# Search for the shear strain between [0001] and [11-20] that gives LiTaO3 (R3c) the wanted effective electron mass

Using SIESTA 5.4.2 with PBEsol, a series of runs for LiTaO3 (R3c) was made to locate the shear strain between [0001] and [11-20] that gives an effective electron mass of 0.86 mₑ to within 0.01 mₑ. Structural relaxation had been carried out separately with HSE06, prior to the calculations reported here. At 0, +1.12, +2.25 and +3.38 %, and at no other setting, runs could be performed.

At 0 %, the initial value is 0.95 mₑ. Here the opening run sat at a limit of the range and came out too high. The search therefore turns to the remaining side, where +1.12 % gives 0.91 mₑ. Joining the last two runs by a straight line gives an estimate of about +2.5 %, and the closest setting that can be used, +2.25 %, gives 0.86 mₑ. That is close enough to 0.86 mₑ, and the search concludes after three runs.